Finding the strain along [100] under uniaxial stress at which B3PN2 (Imm2) reaches a chosen uniaxial stress

The task in this exercise is to find the strain along [100] under uniaxial stress that brings the uniaxial stress of B3PN2 (Imm2) to 4.709 GPa, to within 0.700 GPa, using PET-OMAD-S as implemented in UPET 0.3.1. Calculations are available only at the following settings: -1.6, -0.8, +0.8 and +1.6 %.

Starting at −1.6 %, the calculation yields −5.574 GPa.

Recall that more stretching needs more tensile stress. The value so far being too low, the next run takes −0.8 %, and the result is −2.399 GPa.

Fitting a straight line to the last two results puts the target at roughly +0.99 %. Running at +0.8 %, the nearest setting, gives 3.095 GPa.

The linear estimate from the last two runs is about +1.27 %. Taking the nearest setting, +1.6 %, we find 6.380 GPa.

Both neighbours, +0.8 % and +1.6 %, miss the target of 4.709 GPa, although it lies between their results. The nearer is +0.8 %, with 3.095 GPa. By linear interpolation, the target would be met at about +1.19 %.